# Finding the biaxial strain in the (001) plane that gives MnCoAs4 (P2/m) the desired density of states near the Fermi level

Calculations with LDA in SIESTA were used to determine at which biaxial strain in the (001) plane the density of states near the Fermi level of MnCoAs4 (P2/m) comes to 0.44 states/eV per atom, within 0.01 states/eV per atom. Each structure entered these calculations after a prior relaxation with PBEsol. Runs are available at -2, -1, 0, +1 and +2 % and at no other settings, which means the setting in question can only be one of these.

The search begins at 0 %, where the result is 0.50 states/eV per atom. Being too high, this value calls for a second run to settle the direction, made at +1 % and giving 0.53 states/eV per atom. A straight line through the last two runs reaches the target at about -2.0 %, so the nearest available setting, -2 %, is taken next and gives 0.44 states/eV per atom. This lies within the tolerance, so the search ends here after three runs.